The question here is at which biaxial strain in the (100) plane the density of CaTiSiO5 (C2/c) reaches 3.50 g/cm³, to within 0.01 g/cm³. We answer it with LDA calculations in CP2K. The set of possible runs is fixed: 0, +1.5, +3 and +4.5 %.

The first run, at 0 %, gives 3.66 g/cm³.

As stretching a crystal usually lowers its density, and the result so far is too high, +1.5 % is tried next. It yields 3.57 g/cm³.

Drawing a straight line through the last two results puts the target at roughly +2.7 %. We therefore run at +3 %, the closest setting available, and get 3.49 g/cm³.

The result lies within the tolerance, which ends the search after three runs.

The table below lists every run described above, in the order they were carried out.

```
strain (%)  density (g/cm³)
0                      3.66
1.5                    3.57
3                      3.49
```